We want the number of layers at which the minimum direct gap of WTeSe (P-3m1) comes to 1.479 eV, give or take 0.005 eV. Calculations with PBE+D3(BJ) in VASP should tell us. The settings available for runs are 1, 2, 3 and 4 layers, and only those.

Our first run is at 2 layers. It comes out at 1.461 eV. That is too low, and one run does not show which way to move, so the second run goes at 4 layers. It gives 1.382 eV. Since the result moved the wrong way, we go to the other side, at 1 layer, and get 1.482 eV. Close enough to the target of 1.479 eV, so we are done after three runs.